### Finding the biaxial strain in the (001) plane that gives In2Cd3GeO8 (Cm) a chosen volume per atom

Using PBEsol in GPAW, we look for the biaxial strain in the (001) plane that brings the volume per atom of In2Cd3GeO8 (Cm) to 13.393 Å³, within 0.004 Å³. Keep in mind that the settings are fixed in advance. Only -1.5, -1, -0.5 and 0 % can be used.

As a starting point, we take −1 %. The result is 13.423 Å³. At this point the value is too high. It is known that stretching a crystal usually gives it more volume, so the search moves to −1.5 %. The result there is 13.391 Å³. Since this is close enough to 13.393 Å³, the search is complete. Between the runs, an interpolation gives about −1.469 % as the point where the value equals 13.393 Å³ exactly.